Using CP2K with rev-vdW-DF2, runs at several settings were made to find the strain along [11-20] under uniaxial stress at which the uniaxial stress of MoSeS (R3m) is -3.8 GPa, within 0.4 GPa. Only the settings -2, -1, +1 and +2 % were available for the runs.

I started with a run at -1 %, which gives -1.9 GPa.

It is known that more stretching needs more tensile stress. As the current value was too high, this pointed towards -2 %, and that run returned -3.9 GPa. This is close enough to the target of -3.8 GPa, so the search ended after two runs.